## Finding the pressure that gives Zr3HfO8 (I-42m) a wanted minimum direct gap

Using rVV10 in VASP 6.6.1, the minimum direct gap of Zr3HfO8 (I-42m) is calculated at several values of the pressure until it comes to 4.189 eV, within 0.004 eV. All structures used here come from an earlier relaxation with PBEsol. The available settings are 0, 3, 6 and 12 GPa. Runs at other values are not possible.

At 0 GPa the result is 4.229 eV. First run: extreme setting, value too high. Only the settings on one side remain, so 6 GPa comes next. Result: 4.186 eV. This meets the target: at 6 GPa the value is 4.186 eV. The search took two runs.